Finding the biaxial strain in the (001) plane at which TaAlPb2O6 (P4/mmm) reaches a target minimum direct gap

The aim here is to find the biaxial strain in the (001) plane at which the minimum direct gap of TaAlPb2O6 (P4/mmm) equals 1.473 eV to within 0.007 eV. The calculations use PBE as implemented in SIESTA. Calculations are available only at -1, -0.5, 0, +0.5 and +1 %.

At 0 %, the starting point, the value is 1.534 eV. This is too high, and a single run does not show which direction lowers it, so a second run is made at +1 %. It gives 1.458 eV. The runs at 0 % and +1 % fall on either side of the target. A run at +0.5 %, between the two, gives 1.494 eV. The search ends without a suitable setting. The target 1.473 eV lies between the results for the neighbouring settings +0.5 % and +1 %, but neither falls within the tolerance. The closest is +1 %, with 1.458 eV, and a straight line between the two results reaches the target at about +0.79 %.